## Finding the thickness of a film with (111) faces that sets the electron affinity of K2S (antifluorite)

The aim is to find the thickness of a film with (111) faces at which K2S (antifluorite) has an electron affinity of 1.00 eV within 0.01 eV, using HSE06@PBE calculations in GPAW. The geometries come from a prior relaxation with r2SCAN. Runs are available only at 4.2, 8.5, 12.7 and 17 Å.

Run 1 at 4.2 Å: 1.13 eV.

With the first run at an end of the range and its result too high, the remaining candidates lie on one side. 12.7 Å is run next and gives 1.00 eV.

The result matches the target of 1.00 eV within the tolerance, so the search stops after two runs.